The aim is to find, among 11 crystals that contain nitrogen, one with an elastic constant C12 of 106.13 GPa (tolerance 3.00 GPa). Candidates are calculated one by one using BLYP in SIESTA.

Previous calculations supply the mean nearest-neighbour distance of each candidate, shown in the table that follows.

```
candidate	mean nearest-neighbour distance (Å)
NbN (rock salt)	2.24
ZrN (rock salt)	2.33
TiN (rock salt)	2.15
MgTiN2 (P3m1)	2.06
AlB2PN2 (P3m1)	1.68
ScN (rock salt)	2.28
Mg3ZnN (Pm-3m)	2.34
Si3N4 (P6_3/m)	1.76
ScCu2IN2 (I-4m2)	2.24
AlN (wurtzite)	1.92
MgZrN2 (P3m1)	2.13
```

Earlier work on crystals that contain nitrogen suggests that their mean nearest-neighbour distances and elastic constants C12 mostly move in opposite directions, a larger mean nearest-neighbour distance going with a lower elastic constant C12. That guided the selection here. First candidate: NbN, 144.09 GPa. To bring the value down, a candidate with a larger mean nearest-neighbour distance is needed. ZrN, whose mean nearest-neighbour distance is 2.33 Å, gives 107.44 GPa. As this is close enough to the target of 106.13 GPa, no further crystals were examined.